Using PBE+D3(BJ) in Quantum ESPRESSO 7.5, I searched for the pressure that brings the mean nearest-neighbour distance of AlIn2Te2S2 (P3m1) to 2.587 Å, within 0.003 Å. The available settings are 0, 1.5, 3 and 4.5 GPa. No runs are possible between or beyond these values.

At 0 GPa, the first run gave 2.627 Å. At this point the result was too high. It is known that pressure usually brings the atoms closer together, and that told me which side to search on. The next setting was 1.5 GPa, with a result of 2.606 Å. Drawing a straight line through the last two results, I expected the target near 2.9 GPa. The closest setting I could use was 3 GPa, which gave 2.587 Å. Since this lies within the tolerance, no further runs were needed. The search took three runs in total.

The runs described above appear in the table below, earliest first.

| pressure (GPa) | mean nearest-neighbour distance (Å) |
|---|---|
| 0 | 2.627 |
| 1.5 | 2.606 |
| 3 | 2.587 |